Searching films with (100) faces for a target ionisation energy

Target: ionisation energy of 5.31 eV ± 0.04 eV among 11 films with (100) faces. Candidates are calculated one by one with r2SCAN in the unnamed code. The table lists the band gap of each candidate, taken from earlier calculations.

<table>
<tr><th>candidate</th><th>crystal structure</th><th>film</th><th>band gap (eV)</th></tr>
<tr><td>AlGa2In3P6(100)</td><td>C2</td><td>18.0 Å</td><td>1.547</td></tr>
<tr><td>In2CuAgTe2Se2(100)</td><td>C2</td><td>12.2 Å</td><td>0.893</td></tr>
<tr><td>In2BAs3(100)</td><td>Imm2</td><td>5.9 Å</td><td>0.601</td></tr>
<tr><td>InTlS2(100)</td><td>I4/mcm</td><td>11.6 Å</td><td>1.421</td></tr>
<tr><td>Ag3PSe4(100)</td><td>Pmn2_1</td><td>11.8 Å</td><td>1.248</td></tr>
<tr><td>SrS3(100)</td><td>Aea2</td><td>16.9 Å</td><td>1.372</td></tr>
<tr><td>Zn2GeSnAs4(100)</td><td>I-4</td><td>5.7 Å</td><td>0.240</td></tr>
<tr><td>Li3SbO4(100)</td><td>I4/mmm</td><td>6.2 Å</td><td>2.142</td></tr>
<tr><td>Ag2S(100)</td><td>P4_32_12</td><td>8.9 Å</td><td>1.221</td></tr>
<tr><td>AlGa2As3(100)</td><td>Imm2</td><td>8.0 Å</td><td>1.380</td></tr>
<tr><td>Al2O3(100)</td><td>C2/m</td><td>11.6 Å</td><td>5.285</td></tr>
</table>

Earlier results for films with (100) faces show that those with a larger band gap mostly have a higher ionisation energy. This guides the choice of the next candidate.

1. Starting with SrS3(100): 4.61 eV.
2. The result is too low. Moving to a larger band gap, Li3SbO4(100) at 2.142 eV gives 5.90 eV.
3. Drawing a straight line through the last two results gives about 1.790 eV for the band gap. Of those left, AlGa2In3P6(100) (1.547 eV) is nearest: 5.56 eV.
4. To bring the value down, AlGa2As3(100) is chosen for its smaller band gap (1.380 eV). Result: 5.37 eV.

After four runs, no crystal was found. The search rule and the results point to a band gap from 1.372 eV to 1.380 eV. No remaining candidate lies in that window. Closest so far: AlGa2As3(100), with 5.37 eV.